Among 12 crystals of space group P-31m, the aim is one with a formation energy of -2.201 eV/atom, within 0.040 eV/atom. Candidates are calculated one after another with r2SCAN+D3(BJ) in VASP. Previous calculations provide the volume per atom for all candidates, as follows:

| candidate | volume per atom (Å³) |
|---|---|
| SiBiTe3 | 33.7 |
| SrBi2S6 | 27.6 |
| Hf2NbTe6 | 29.1 |
| InGeTe3 | 31.9 |
| ScSiTe3 | 30.5 |
| Zr2PtS6 | 21.8 |
| CaSb2O6 | 13.2 |
| TiSn2S6 | 22.0 |
| AlPbTe3 | 31.5 |
| AlSnTe3 | 32.2 |
| ZrPt2S6 | 20.9 |
| AlGeTe3 | 29.7 |

For crystals of space group P-31m, earlier results show a higher formation energy mostly in those with a larger volume per atom. The search follows this.

First candidate: AlGeTe3, giving -0.290 eV/atom. Since the value is too high, the next choice is CaSb2O6, whose volume per atom is smaller at 13.2 Å³. The result is -2.182 eV/atom. So this crystal is the one that was wanted, and no further candidates need to be checked.